Target: change in volume per atom of Li2O (antifluorite) equal to -5.6 % ± 0.7 %, varying the pressure. Method: PET-MAD-S 1.6, run in UPET. Runs can be performed at 4, 8, 12 and 16 GPa, and at no other setting.

At 4 GPa the calculation yields -4.2 %. An extreme setting was used first and gave a value above the target. The search is thus confined to the settings on the opposite side, of which 12 GPa is taken next. It yields -10.8 %. The results at 4 GPa and 12 GPa lie on either side of the target. A run at 8 GPa, between them, gives -7.7 %. None of the available settings gives a result within the tolerance of the target value. The results for 4 GPa and 8 GPa, which are neighbours, enclose -5.6 %. The closer one belongs to 4 GPa and amounts to -4.2 %. Linear interpolation places the target at about 5.6 GPa.